We look for the biaxial strain in the (0001) plane at which WMoSe2S2 (P3m1) has a maximum zone-centre phonon frequency without LO shift of 432.66 cm⁻¹. A result within 0.90 cm⁻¹ of this counts as a match. All runs use r2SCAN+rVV10 in the unnamed plane-wave code. To answer this, we work with a short list of settings: -2, -1, 0, +1 and +2 %. No other settings can be used for the runs.

The first run, at 0 %, gives 443.42 cm⁻¹. So far the value is too high. To learn which way to move, we need a second point, and we take it at -1 %. The result is 447.55 cm⁻¹.

If we draw a straight line through the last two results, it meets the target at roughly +2.6 %. We take the closest available setting, +2 %, and get 433.18 cm⁻¹. With 433.18 cm⁻¹ at +2 %, we have met the target of 432.66 cm⁻¹. The search took three runs.